We are given 8 boron-doped crystals that contain nitrogen. We look for one whose change in volume per atom equals 0.7 % to within 0.1 %. Each candidate is calculated separately with PET-OMat-S in UPET 0.3.1. Earlier calculations give the distance to the site's neighbours of each candidate. The table below lists these values.

```
candidate  crystal structure                                                             defect  mean distance to neighbours (Å)
TaNb2N3                  R32  B-doped, −1% biaxial strain in the (0001) plane, cell of 24 atoms                            2.240
TaNb3N4                P-6m2                                          B-doped, cell of 32 atoms                            2.261
ZrWN2                  P-6m2                                          B-doped, cell of 32 atoms                            2.217
W3MoN4                    Cm                                          B-doped, cell of 24 atoms                            2.207
Si3Ge3N8                 P-6                                          B-doped, cell of 28 atoms                            1.626
Sc2AlN3               Cmc2_1                                          B-doped, cell of 36 atoms                            1.783
Al6C3N2                 R-3m                                          B-doped, cell of 44 atoms                            2.048
Si3N4                  I-43d                                          B-doped, cell of 28 atoms                            1.616
```

We can use a trend found in earlier results for boron-doped crystals that contain nitrogen. In these crystals, the change in volume per atom is mostly larger where the distance to the site's neighbours is larger. That guides our choice. A first calculation for B-doped Si3N4 yields a change in volume per atom of -2.3 %. We are below the target. We therefore move to a larger distance to the site's neighbours. The candidate B-doped ZrWN2 has 2.217 Å and gives 1.0 %. The linear estimate gives a distance to the site's neighbours of 2.162 Å. The best match left is B-doped W3MoN4, at 2.207 Å. The calculation gives 0.7 %. The value matches the target within the tolerance. This crystal is the one sought, found after three runs.